At what strain along [0001] under uniaxial stress does the volume per atom of TiCoSi (P-62m) reach 12.916 Å³, within 0.006 Å³? Calculations with PET-OMat-S in UPET are used to answer this. Calculations are available only at -1.5, -0.75, 0, +0.75 and +1.5 %.

A first calculation at -0.75 % gives 12.944 Å³. The value so far is too high. Since stretching a crystal usually gives it more volume, the next setting is -1.5 %, which gives 12.917 Å³. This run is within the tolerance, and the search concludes after two runs.